Selection from crystals that contain ruthenium for a given density of states near the Fermi level

Which of 8 crystals that contain ruthenium has a density of states near the Fermi level of 0.90 states/eV per atom, within 0.03 states/eV per atom? Density of states near the Fermi level is calculated one candidate at a time with PBE in GPAW 26.7.0. The input structures are PBEsol relaxed structures. Known mean atomic mass of the candidates:

```
candidate      structure  mean atomic mass (u)
NiRu2Mo2Si4         P3m1                 62.79
CoNiRuSi6           P3m1                 43.02
SrPtRu              Imma                127.92
Ba2TaRuO6          Fm-3m                 65.27
Co5NiRu2          P4/mmm                 69.44
NiPd2RuSi4            Pm                 60.62
ZrRuAs             P-62m                 89.07
TaRu2        cubic Laves                127.70
```

For crystals that contain ruthenium, earlier results link a higher mean atomic mass mostly to a higher density of states near the Fermi level, which guides the next choice.

The first candidate, Ba2TaRuO6, gives 0.34 states/eV per atom.

The result is too low, so TaRu2 follows, its mean atomic mass higher at 127.70 u. Result 1.19 states/eV per atom.

The result is too high, so ZrRuAs follows, its mean atomic mass lower at 89.07 u. Result 0.64 states/eV per atom.

The search stops here. Judging by the results so far and the rule that guided the search, the wanted crystal has a mean atomic mass between 89.07 u and 127.70 u. None of the candidates not yet tried is in that range. The closest so far is ZrRuAs, with 0.64 states/eV per atom.